At which pressure does the lattice parameter c of Na2La2SbCl5 (I4/mmm) reach 17.928 Å, within 0.050 Å? We answer this with rev-vdW-DF2 calculations in Quantum ESPRESSO. Only the settings 0, 0.5, 1 and 2 GPa are available, so the search is limited to these values.

At 0 GPa, the first result is 18.022 Å.

The value so far is too high. Since pressure usually shortens the lattice parameters, we move to 0.5 GPa, which gives 17.780 Å. No setting meets the tolerance. The target 17.928 Å falls between 0 GPa and 0.5 GPa, two neighbouring settings, and the closer of the two is 0 GPa at 18.022 Å. Interpolating linearly between them gives about 0.19 GPa.